Search over biaxial strain in the (001) plane for a target mean nearest-neighbour distance in Ta4Nb2N3 (Cm)

Using VASP 6.6.1 with PBEsol, we look for the biaxial strain in the (001) plane at which the mean nearest-neighbour distance of Ta4Nb2N3 (Cm) comes to 2.1315 Å, to within 0.0010 Å. At settings other than -1, 0, +1 and +2 %, no runs can be done.

A first calculation at 0 % returns 2.1389 Å.

The value so far is too high. Since stretching a crystal usually moves its atoms apart, the next run moves to -1 %, which gives 2.1322 Å.

The target of 2.1315 Å is met within the tolerance, and the search is complete after two runs.